## SrO (rock salt): finding the pressure that gives the wanted volume per atom

The task: find the pressure at which SrO (rock salt) has a volume per atom of 16.519 Å³, within 0.100 Å³. We use r2SCAN in VASP 6.6.1 for each run. The calculations can be done at 0, 5, 10 and 20 GPa. No other settings are available.

Our first setting is 0 GPa. It gives 17.268 Å³. With the value too high, we look to what we know: pressure lowers the volume per atom. This points to 5 GPa, which gives 16.460 Å³. This is close enough to the target of 16.519 Å³, and we stop after two runs.